### CoSi2 (fluorite): setting the mean nearest-neighbour distance by share of Si replaced by Ge

The question is which share of Si replaced by Ge brings the mean nearest-neighbour distance of CoSi2 (fluorite) to 2.2974 Å, within 0.0060 Å. Calculations with PBEsol in VASP 6.6.1 answer it. The available settings are 0, 25, 50, 75 and 100 %. No others can be run.

First setting: 75 %. Result: 2.3909 Å. The value is too high, and one run gives no direction. So the next run is at 100 %. It gives 2.4190 Å. The last step went the wrong way. The next run is at 25 %, on the other side. It gives 2.3276 Å. Fitting a straight line to the last two points puts the target at about 0 %. The run at 0 %, the nearest option, gives 2.3002 Å. The value falls inside the tolerance. The search took four runs in all.